### Finding the biaxial strain in the (001) plane that gives ZnGeN2 (Pna2_1) a wanted effective hole mass

At which biaxial strain in the (001) plane does the effective hole mass of ZnGeN2 (Pna2_1) reach 0.367 mₑ, within 0.006 mₑ? We answer this with PBEsol calculations in VASP. Only the settings 0, +1.5, +3 and +4.5 % are available for runs.

We start at 0 % and get 0.478 mₑ. The first result, taken at an end of the range, was too high. That leaves settings on one side only, so we go on with +3 %, which yields 0.388 mₑ.

We need to go further in the same direction. At +4.5 %, the result is 0.366 mₑ. This meets the target within the tolerance, and the search ends. An interpolation between the runs puts exactly 0.367 mₑ at about +4.43 %.